This section searches for the thickness of a film with (11-20) faces at which Nb2MoCN2 (P-6m2) has a surface energy of 2.529 J/m², within 0.006 J/m². The runs use PBE in Quantum ESPRESSO. Results are available for 4.4, 5.9, 7.4 and 8.9 Å, and nowhere in between.

A first calculation at 7.4 Å yields 2.574 J/m².

At this point the value is too high. To find out which way to go, a run at 8.9 Å is added, and it gives 2.528 J/m². That result is close enough to 2.529 J/m², and the search stops after two runs.